Screening crystals that contain rhodium by Debye temperature

Goal: a Debye temperature of 457 K, within 9 K, among 12 crystals that contain rhodium. Method: r2SCAN in the unnamed plane-wave code, applied to one candidate after another.

Earlier calculations give the volume per atom of each candidate. The table lists these values.

| candidate | volume per atom (Å³) |
|---|---|
| Ti2Al2RhIrRu2 (I4mm) | 13.95 |
| RhRu3 (P-6m2) | 13.55 |
| TiTaAlRh (P4mm) | 15.77 |
| RhRu (P4/mmm) | 13.60 |
| V3Rh5 (Amm2) | 13.42 |
| Al2RhIr (P4/mmm) | 13.30 |
| LaGa3Rh (I4mm) | 19.75 |
| LiSc2Rh (Heusler) | 17.52 |
| AlRh (P3m1) | 14.36 |
| AlRh (R-3m) | 13.89 |
| LiLuRhSb (F-43m) | 17.41 |
| Al2RhIr (P3m1) | 14.43 |

Among crystals that contain rhodium, a larger volume per atom mostly goes with a lower Debye temperature. Earlier results show this. It guides which candidate to try next.

We calculate LaGa3Rh first. Its Debye temperature is 255 K. Below the target, so we move to a smaller volume per atom. Al2RhIr (P3m1) (14.43 Å³) yields 362 K. Too low. The next choice is Al2RhIr (P4/mmm), whose volume per atom is smaller, at 13.30 Å³. Its result is 451 K. This is the crystal we wanted. No further candidates are needed.